# Formation energy across crystals of space group Cmcm: finding a match to the target

Among 11 crystals of space group Cmcm, I looked for one with a formation energy of −0.486 eV/atom (within 0.070 eV/atom), calculating the candidates one after another with PBEsol in Quantum ESPRESSO 7.5.

Earlier calculations already give the mean nearest-neighbour distance for every candidate, as listed here:

```
candidate  mean nearest-neighbour distance (Å)
SrRuO3                                    2.09
CsAgO                                     2.34
TiAl2                                     2.72
NaNbO3                                    2.08
LiCuO                                     1.83
NiCN2                                     1.44
NaICl2O2                                  2.14
AgBiSCl2                                  2.63
CsCuO                                     2.21
CsAuO                                     2.33
Mg2Cd                                     3.03
```

For crystals of space group Cmcm, earlier results show that the formation energy is mostly higher where the mean nearest-neighbour distance is larger, so the search follows that trend.

Starting with CsAuO, the calculation gives −0.823 eV/atom. The result is too low, so a crystal whose mean nearest-neighbour distance is larger comes next. That is AgBiSCl2 (2.63 Å), which gives −0.656 eV/atom. The last two results, joined by a straight line, suggest a mean nearest-neighbour distance of about 2.94 Å. That makes Mg2Cd the next choice, with 3.03 Å, and it returns −0.089 eV/atom. A linear estimate from the last two results points to a mean nearest-neighbour distance of roughly 2.75 Å. The nearest remaining crystal is TiAl2 (2.72 Å), and its result is −0.357 eV/atom. Going by the results so far and the rule that guided the search, the crystal we want should have a mean nearest-neighbour distance somewhere between 2.63 Å and 2.72 Å, but none of the candidates still untried falls in that range. The closest result came from TiAl2, at −0.357 eV/atom, so this is where the search ends after four runs.